### Screening crystals of space group I4/mmm that contain tungsten for a target mean nearest-neighbour distance

Which of 10 crystals of space group I4/mmm that contain tungsten reaches a mean nearest-neighbour distance of 2.687 Å within 0.020 Å? We answer this by calculating each candidate in turn with PET-OMAD-S in UPET. Each candidate comes with a known mean atomic mass, listed below.

```
candidate  mean atomic mass (u)
WGe2                      109.7
Ti2W                       93.2
NbW2                      153.5
Ti2WN3                     53.6
Ta8W                      181.3
WAs2                      111.2
W3Ge4                     120.3
W4N3                      111.1
W2Si3                      90.4
W2Mo                      154.5
```

The choice follows a trend in earlier results for crystals of space group I4/mmm that contain tungsten: a higher mean atomic mass usually comes with a larger mean nearest-neighbour distance. For W2Si3, the first candidate, we obtain a mean nearest-neighbour distance of 2.585 Å. The result falls short of the target. We therefore pick WGe2, whose mean atomic mass is higher at 109.7 u, and obtain 2.675 Å. That matches the target of 2.687 Å, and the search stops after two runs.